## A target maximum zone-centre phonon frequency without LO shift among crystals that contain nickel

Which of 9 crystals that contain nickel has a maximum zone-centre phonon frequency without LO shift of 220 cm⁻¹, within 6 cm⁻¹? Candidates are calculated one at a time with PET-OMat-S in UPET. Below, each candidate with its mean atomic mass, which is known beforehand.

| candidate | structure | mean atomic mass (u) |
|---|---|---|
| Fe2NiPt | P2/m | 91 |
| Fe3Co4Ni5 | Pmm2 | 58 |
| TiNi | P4/mmm | 53 |
| FeNi7 | Cmmm | 58 |
| NiMoGe4 | R-3m | 74 |
| In2NiCu2Ag3 | Amm2 | 92 |
| Li4GaNi5 | P4/m | 39 |
| Mn2NiPdSb2 | P-62m | 86 |
| NiRu3Si8 | Cmmm | 49 |

Guiding the choice: in earlier results for crystals that contain nickel, those with a higher mean atomic mass mostly had a lower maximum zone-centre phonon frequency without LO shift.

For FeNi7, the first candidate, the calculated maximum zone-centre phonon frequency without LO shift is 294 cm⁻¹. Above target, so the next pick is NiMoGe4, whose mean atomic mass, 74 u, is higher. Result: 229 cm⁻¹. With the value too high, Mn2NiPdSb2 comes next for its higher mean atomic mass of 86 u, and it gives 223 cm⁻¹. Found it. This crystal meets the tolerance after three runs.